**Finding a crystal with a given Young's modulus among crystals that contain boron**

Our goal is a crystal with a Young's modulus of 91 GPa, allowing 20 GPa either way. There are 13 crystals that contain boron to choose from, and each calculation, done with PBEsol in VASP, covers one of them. For each candidate, the formation energy is known from earlier calculations and is shown in the table.

| candidate | structure | formation energy (eV/atom) |
|---|---|---|
| B2PN | P-4m2 | -0.38 |
| Mg3ScB8 | P6/mmm | -0.34 |
| Ta2AlB6 | R-3m | -0.50 |
| Ga3BN4 | P-43m | -0.62 |
| V2MoB6 | R-3m | -0.64 |
| B6Sb5P | P31m | 0.27 |
| Al5BAs6 | P3m1 | -0.24 |
| ScZr2B6 | R-3m | -1.03 |
| B2PN | I-42d | -0.52 |
| Mg3BN3 | P4/mmm | -0.91 |
| CrB | I4_1/amd | -0.59 |
| Al3Ga2BAs6 | P31m | -0.26 |
| In2BAsP2 | P3m1 | 0.16 |

Earlier results for crystals that contain boron show that those with a higher formation energy mostly have a lower Young's modulus. We use this to guide the choice. Starting with ScZr2B6, we get 526 GPa. Since the result exceeds the target, the next candidate has a higher formation energy. This is Al5BAs6 (-0.24 eV/atom), which gives 102 GPa. So this crystal is the one we were looking for.